This part of the work searches over shear strain between [100] and [010] for B6P5N (Cm) until its band gap matches 1.388 eV to within 0.010 eV, using r2SCAN+rVV10 calculations in VASP 6.6.1. All geometries come from an earlier relaxation with r2SCAN. Only 0, +1.5, +3 and +4.5 % are open to us as settings for the runs.

The first run, at +4.5 %, gives 1.122 eV.
A value that is too low from the very end of the range narrows things down to one side. Our next run therefore used +3 %, and it returned 1.285 eV.
A linear estimate from the last two runs points to about +2.1 %. The nearest available setting is +1.5 %, and it gives 1.392 eV.
This meets the target of 1.388 eV within the tolerance, and the search is finished.